### Strain along [100] under uniaxial stress at which ScNbO4 (Cmmm) attains the wanted band gap

Sought is the strain along [100] under uniaxial stress at which ScNbO4 (Cmmm) has a band gap of 2.183 eV, within 0.007 eV. Calculations with WC in FLEUR are used. Relaxation of the crystal structures had been carried out with PBEsol in advance. The settings available for runs are limited to -1.6, -0.8, 0, +0.8 and +1.6 %.

At 0 %, a value of 2.147 eV is obtained.

The value is too low. To find which way to go, a run at +1.6 % is made, giving 2.079 eV.

The linear estimate based on the last two runs is -0.85 %. Taking the nearest available setting, -0.8 %, yields 2.183 eV.

Since the target is reached within the tolerance, the search is complete.